Question: which of 12 crystals of three elements reaches an electronic permittivity of 5.4, within 0.1? Candidates are taken one by one and calculated with PBE in VASP.

The table below collects the band gap for every candidate, as found in earlier calculations.

```
candidate  structure  band gap (eV)
CaCO3           R-3c           5.02
KTaO3           Cmcm           4.09
Si3GeO8         Immm           3.52
RbBF4         P4/mbm           6.00
Ti2GeO6           C2           3.70
LiAlO2           R3m           5.40
Si3SnO8         C2/m           3.05
YTaO4           Cmmm           2.66
InTlF6           R-3           2.67
Li2ZrN2        P-3m1           1.71
NaYbS2          R-3m           2.38
LiSbO3           R-3           2.82
```

To choose among the candidates, we use what earlier results show for crystals of three elements: a larger band gap mostly comes with a lower electronic permittivity.

First calculated: CaCO3, giving 2.7.

Too low, so a smaller band gap is wanted next. YTaO4, with 2.66 eV, gives 4.8.

The linear estimate from the last two results is a band gap of about 1.99 eV. The closest remaining candidate is Li2ZrN2 (1.71 eV). It gives 7.6.

From the last two results, a straight line meets the target at a band gap of roughly 2.46 eV. Among those left, NaYbS2 is nearest with 2.38 eV, and its result is 5.1.

Summary after four runs: the wanted crystal should have a band gap somewhere between 1.71 eV and 2.38 eV, going by the results and the rule behind the search. The untried candidates all lie outside this range, so the search ends here. The closest value obtained was 5.1, for NaYbS2.